Selecting among crystals of space group P1 by band gap

There are 16 crystals of space group P1 to choose from. We look for one with a band gap of 1.236 eV, within 0.200 eV, calculating one candidate at a time with HSE06@PBE in GPAW. The structures used here come from an earlier relaxation with PBEsol. The candidates and their known mean atomic masses appear in the table.

```json
[
  {"candidate": "ZrSi2GeN4O2", "mean atomic mass (u)": 30.80},
  {"candidate": "AlGa3In8P12", "mean atomic mass (u)": 63.60},
  {"candidate": "K3Ba2NaSn2O8", "mean atomic mass (u)": 48.77},
  {"candidate": "ZnBe2Cd3Te6", "mean atomic mass (u)": 98.85},
  {"candidate": "La3Y3TaNbO14", "mean atomic mass (u)": 53.70},
  {"candidate": "ZnBe2Cd3Se6", "mean atomic mass (u)": 74.54},
  {"candidate": "TaNb3N4O4", "mean atomic mass (u)": 48.31},
  {"candidate": "Ga6Sb2AsP3", "mean atomic mass (u)": 69.14},
  {"candidate": "Ba2PbAs2O8", "mean atomic mass (u)": 58.44},
  {"candidate": "In4Se5S", "mean atomic mass (u)": 88.62},
  {"candidate": "HfSi2Ge2SnN8", "mean atomic mass (u)": 43.62},
  {"candidate": "Al4GaInN6", "mean atomic mass (u)": 31.38},
  {"candidate": "Zn2Cd4Te5S", "mean atomic mass (u)": 104.20},
  {"candidate": "Na4ZrSnSe6", "mean atomic mass (u)": 64.64},
  {"candidate": "ZnBe2Cd3S6", "mean atomic mass (u)": 51.08},
  {"candidate": "GeCO4", "mean atomic mass (u)": 24.77}
]
```

Among crystals of space group P1, a higher mean atomic mass has in earlier results mostly gone together with a smaller band gap. The search draws on this tendency. The search starts with HfSi2Ge2SnN8. The result is 2.830 eV. The result exceeds the target. We therefore turn to Ga6Sb2AsP3, whose mean atomic mass of 69.14 u is higher. Its value is 1.270 eV. The result falls within the tolerance around the target. This crystal is therefore the one looked for, found after two runs.